**Finding a crystal with a specified electron affinity among films that contain oxygen**

We ask which of 11 films that contain oxygen has an electron affinity of 1.892 eV, within 0.100 eV. We compute the electron affinity for one candidate at a time with PBEsol in VASP.

The following table lists the band gap of every candidate from earlier calculations.

```
candidate	crystal structure	film	band gap (eV)
LaTaO4(001)	P2_1/c	11.5 Å	3.86
HfTiO4(110)	C2/m	3.6 Å	3.75
BaSrZrTiO6(100)	I-4	11.4 Å	2.85
ScTaO4(001)	P2_1	10.3 Å	3.29
CaLaAlO4(100)	I4mm	3.7 Å	3.20
Li2ZnGeO4(010)	C2/m	4.4 Å	1.67
LiYO2(010)	P2_1/c	12.2 Å	3.04
MgZn3O4(100)	Imm2	8.6 Å	1.25
MgZnO2(010)	C2/m	4.5 Å	0.16
LaSbO4(010)	Pbcn	12.9 Å	2.73
AlBiO3(11-20)	R-3	10.1 Å	2.55
```

Previous results on films that contain oxygen indicate that the electron affinity is mostly smaller where the band gap is larger. The search relies on this trend.

1. We compute HfTiO4(110) first and obtain 3.885 eV.
2. Since the value is above the target, we try LaTaO4(001), with a larger band gap of 3.86 eV. This gives 1.837 eV.

The search is complete after two runs, as this crystal meets the target within the tolerance.